This section searches for the share of Al replaced by In that gives Al6SbAs3P2 (Cm) a Debye temperature of 313.06 K, within 20.00 K, using PET-MAD-S 1.6 in UPET. The workflow can run calculations only at 16.7, 66.7, 83.3 and 100 %.

A first run at 83.3 % yields 258.08 K.

This is below the target, and one run does not show which way to go, so a second run is made at 66.7 %. It gives 278.42 K.

Drawing a straight line through the last two results, we expect the target near 38 %. We run the closest available setting, 16.7 %, and get 355.48 K.

The search ends without a setting inside the tolerance. The target of 313.06 K falls between the results of 16.7 % and 66.7 %, two neighbouring settings, but neither lands close enough. The better of them is 66.7 %, at 278.42 K. Linear interpolation between the two results gives about 44 % for the target.

The following table gives each run from the steps above, in the order in which they were made.

```
share replaced (%)  elastic Debye temperature (K)
83.3                                       258.08
66.7                                       278.42
16.7                                       355.48
```